Tuning the volume per atom of ZnS (P6_3mc) by strain along [0001] under uniaxial stress

For ZnS (P6_3mc), I need the strain along [0001] under uniaxial stress that brings the volume per atom to 20.301 Å³, within 0.020 Å³. The runs use SevenNet-0 in SevenNet 0.13.0. Only -2.4, -1.2, 0, +1.2 and +2.4 % can be computed, so I stay with those.

The first run, at 0 %, gives 20.250 Å³.

So far the result is too low. I know that stretching a crystal usually gives it more volume. That points to +2.4 %, and there I got 20.496 Å³.

Bracketed by 0 % and +2.4 %. I try +1.2 %, which lies between, and get 20.371 Å³.

I found no setting within the tolerance. Between the neighbours 0 % and +1.2 % the result passes 20.301 Å³, at about +0.5 % if I draw a straight line. The nearer of the two is 0 %, with 20.250 Å³.